For Ta3Nb2VAs3P3 (C2), we seek the strain along [001] under uniaxial stress that yields a density of 9.06 g/cm³ to within 0.01 g/cm³, by means of PET-OMat-S calculations in UPET. The search is restricted to the discrete settings 0, +1.5, +3 and +4.5 %.

At 0 %, the first run returns 9.18 g/cm³. The result to date is too high. It is established that stretching a crystal usually lowers its density, so the search continues with +3 %, for which a value of 9.06 g/cm³ is obtained. As this matches 9.06 g/cm³ within the tolerance, the procedure is complete after two runs.